## Crystals of space group Cm screened for a prescribed mean nearest-neighbour distance

A mean nearest-neighbour distance of 1.88 Å, within 0.04 Å, is the target of this search among 14 crystals of space group Cm. For each candidate, the mean nearest-neighbour distance is obtained from a separate PBEsol calculation in CP2K 2026.2. For all candidates, the mean atomic mass is available in advance, as listed below.

```json
[
  {"candidate": "In2AsN", "mean atomic mass (u)": 79.64},
  {"candidate": "Lu2AlGaS5O", "mean atomic mass (u)": 62.29},
  {"candidate": "VCoNiRuSi8", "mean atomic mass (u)": 41.19},
  {"candidate": "ZrHf2TiO8", "mean atomic mass (u)": 52.01},
  {"candidate": "Bi2Sb2P3I3", "mean atomic mass (u)": 113.51},
  {"candidate": "ZrTi3O8", "mean atomic mass (u)": 30.23},
  {"candidate": "Cd2Hg2SeS3", "mean atomic mass (u)": 100.14},
  {"candidate": "GePb6C", "mean atomic mass (u)": 165.98},
  {"candidate": "NiCu3Pt2", "mean atomic mass (u)": 106.58},
  {"candidate": "In6Sb2As2PN", "mean atomic mass (u)": 93.94},
  {"candidate": "AlGaIn2S5O", "mean atomic mass (u)": 50.26},
  {"candidate": "ZrHfGe2O8", "mean atomic mass (u)": 45.25},
  {"candidate": "ScSbTe2S", "mean atomic mass (u)": 90.80},
  {"candidate": "ZrGe3O8", "mean atomic mass (u)": 36.43}
]
```

Candidates are selected using a trend found in earlier results for crystals of space group Cm: those with a higher mean atomic mass mostly have a larger mean nearest-neighbour distance. The search starts with In6Sb2As2PN, which gives 2.51 Å. The last result exceeds the target. A candidate with a lower mean atomic mass is therefore calculated: ZrTi3O8 (30.23 u), which yields 1.88 Å. This crystal is therefore accepted as the one looked for, and the search is concluded.